I look for the biaxial strain in the (0001) plane that gives PtSn3Se8 (P-3m1) a strain normal to the plane of −2.4 %, within 0.2 %. Method: rev-vdW-DF2, run in VASP. Runs are possible at -1.6, -0.8, +0.8 and +1.6 % only.

I begin with −1.6 % and get 2.2 %. I need to correct a value that is too high. Given that a crystal that is stretched in a plane usually gets thinner across it, the setting to try is +0.8 %. It yields −1.1 %. Drawing a straight line through the last two results, I expect the target at about +1.75 %. At +1.6 %, the nearest setting, the result is −2.3 %. This result is within the tolerance, so no further runs are needed.